The question is which of 11 crystals of space group Cm has a density of 4.97 g/cm³, within 0.10 g/cm³. The density is calculated one candidate at a time with WC in SIESTA. Each candidate's mean atomic mass is already known. The table below shows these values.

```
candidate	mean atomic mass (u)
Ga4P3F3	42.9
CrW2MoC4	70.5
Mg3Pb3Se2S4	81.7
Ga5InSb3As3	87.8
GeSn4Pb7	166.5
Al3Ga2InAs5P	61.7
Mg2ZnAl3Sb3Te3	78.6
Mg3Cd3Se2S4	58.0
Zn3CdS4	54.6
Sc5InN6	35.3
Ga4As3F3	56.1
```

Within crystals of space group Cm, the mean atomic masses and densities from earlier results mostly rise together. A higher mean atomic mass thus points to a higher density. This guides which candidate is tried next. Candidate one is CrW2MoC4. Its calculated density is 11.87 g/cm³. The result exceeds the target. So we choose Sc5InN6, whose mean atomic mass is lower at 35.3 u. Its result is 4.34 g/cm³. A straight line through the last two results puts the target at a mean atomic mass of about 38.2 u. Of the crystals left, Ga4P3F3 comes nearest with 42.9 u, and it gives 4.15 g/cm³. Contrary to expectation, Ga4P3F3 moved the result away from the target. The mean atomic mass is only a rough guide. To bring the result up, a candidate with a higher mean atomic mass is needed. The next calculation is for Ga4As3F3, with a mean atomic mass of 56.1 u, and gives 4.95 g/cm³. This is the crystal that was looked for. No further candidates need to be checked.